The strain along [001] under uniaxial stress is sought at which MgPbP2 (I-42d) has a reflectance at 589 nm of 40.82 %, within 0.07 %, using calculations with r2SCAN (shifted to the r2SCANh gap) in VASP. Runs could be performed at 0, +0.8, +1.6 and +2.4 % and at no other settings.

At 0 %, the first run yields 40.61 %.

The value from the first run, made at an extreme setting, lies below the target. With the search thus confined to one side, +0.8 % follows and gives 40.95 %. Between the neighbouring settings 0 % and +0.8 % the value passes through the target of 40.82 %, but neither result is within the tolerance. Of the two, +0.8 % comes closest, with 40.95 %. Interpolating linearly, the target would be reached near +0.49 %.